Tuning the mean nearest-neighbour distance of Na3InSe2 (Pmmm) by pressure

The target is a mean nearest-neighbour distance of 2.77 Å for Na3InSe2 (Pmmm), to within 0.01 Å. The setting varied is pressure, and each run uses PET-OMAD-S in UPET. Calculations are available only at the following settings: 0, 0.5, 1 and 2 GPa.

At 0.5 GPa, the starting point, the result is 2.75 Å.

At this point the value is too low. From physics, pressure usually brings the atoms closer together, so 0 GPa comes next, with a result of 2.77 Å.

With that, the result lies within the tolerance, and the search stops after two runs.